**A search of crystals of space group I4mm for a given formation energy**

Task: find which of 11 crystals of space group I4mm has a formation energy of -1.646 eV/atom, within 0.090 eV/atom. Formation energy is calculated one candidate at a time with PBEsol in VASP. For each candidate, the mean nearest-neighbour distance is available from earlier calculations. The values are as follows.

\begin{tabular}{lr}
\hline
candidate & mean nearest-neighbour distance (Å) \\
\hline
CaLaScO4 & 2.02 \\
NiRhRu & 2.57 \\
Cu2Au2BiSb & 2.70 \\
HfZn3SnO7 & 1.98 \\
Ni6SiTe2 & 2.45 \\
Hf2Ti2CrN5 & 2.09 \\
Hf2MoC2N & 2.22 \\
HfTiN2O & 1.92 \\
ZrHfCu & 2.80 \\
NbW2Si5Ge & 2.62 \\
CaRuPbO4 & 2.07 \\
\hline
\end{tabular}

In earlier results for crystals of space group I4mm, the mean nearest-neighbour distance and the formation energy mostly rise together. A candidate with a larger mean nearest-neighbour distance is therefore expected to have a higher formation energy.

1. First run: CaLaScO4, giving -2.830 eV/atom.
2. Ni6SiTe2 follows, chosen for its larger mean nearest-neighbour distance of 2.45 Å. Result: -0.328 eV/atom.
3. A straight-line estimate gives a mean nearest-neighbour distance of about 2.22 Å. Of the remaining candidates, Hf2MoC2N at 2.22 Å is nearest. Result: -0.988 eV/atom.
4. The value is too high. CaRuPbO4, whose mean nearest-neighbour distance is smaller at 2.07 Å, gives -1.621 eV/atom.

That meets the target within the tolerance. This crystal is the one sought, and the search ends here.